Question: which of 8 crystals of four elements has a density of states near the Fermi level of 0.708 states/eV per atom, within 0.020 states/eV per atom? Method: AM05+SOC in VASP, one candidate per run. The crystal structures had been relaxed with r2SCAN before these calculations. The table below gives the known mean atomic mass of every candidate.

```
candidate        mean atomic mass (u)
ScTaZnPt (P4mm)                 121.6
LuTaZnPt (P4mm)                 154.1
V3WSi2C2 (P3m1)                  52.1
AlIn3PN3 (P3m1)                  55.6
V3Al2WC2 (P3m1)                  51.8
AlGa3PN3 (P3m1)                  38.6
V3Ga2WC2 (P3m1)                  62.5
AlSb3PN3 (P3m1)                  58.2
```

Within crystals of four elements, the density of states near the Fermi level is mostly higher where the mean atomic mass is higher. Earlier results show this trend. It guides which candidate comes next. AlSb3PN3 is calculated first. It gives 0.130 states/eV per atom. Below the target. The search turns to LuTaZnPt, whose mean atomic mass is 154.1 u, a higher value. Its result is 0.708 states/eV per atom. The search ends with this crystal, after two runs. Its result is within the tolerance.